# Matching a wanted effective hole mass among crystals that contain zinc

Here the aim is to find, among 9 crystals that contain zinc, one with an effective hole mass of 0.502 mₑ, within 0.040 mₑ. The calculations use PBEsol in VASP 6.6.1 and cover one candidate at a time. Below, the band gap of each candidate is given. All values stem from earlier calculations.

\begin{tabular}{lrr}
\hline
candidate & structure & band gap (eV) \\
\hline
MgZn5O6 & C222 & 1.01 \\
Mg5Zn3Cd2Te10 & Pm & 1.30 \\
Mn3ZnO7 & R-3 & 0.90 \\
Zn6Al3GaO12 & Cm & 1.48 \\
ZnSiH2O4 & Pm & 3.26 \\
ZnCu2SiSe4 & I-42m & 0.38 \\
ZnBeS2 & R3m & 2.69 \\
Zn3CdTeSeS2 & Cm & 0.39 \\
MgZnCd3Te5 & Cm & 1.01 \\
\hline
\end{tabular}

The choice is guided by earlier results. For crystals that contain zinc, those with a larger band gap mostly show a larger effective hole mass.

1. The search starts with ZnSiH2O4. It gives 1.311 mₑ.
2. This is too high. So the next candidate should have a smaller band gap. It is ZnBeS2, with a band gap of 2.69 eV. It gives 0.466 mₑ.

This is the crystal that was looked for. The search ends here.